My question here is simple: what biaxial strain in the (001) plane brings the in-plane stress of Cu2GePbS4 (I-4) to -0.74 GPa, give or take 0.10 GPa? To find out, I ran PBEsol calculations in VASP. I could only run the calculations at -2.4, -1.2, +1.2 and +2.4 %, so the answer has to come from those settings.

The first calculation, at +1.2 %, comes out at 0.63 GPa.

So far the value was too high. It is well established that more stretching needs more tensile stress, so the next setting to try was -1.2 %, and it gave -0.71 GPa. That is close enough to the target of -0.74 GPa, so the search ends after two runs.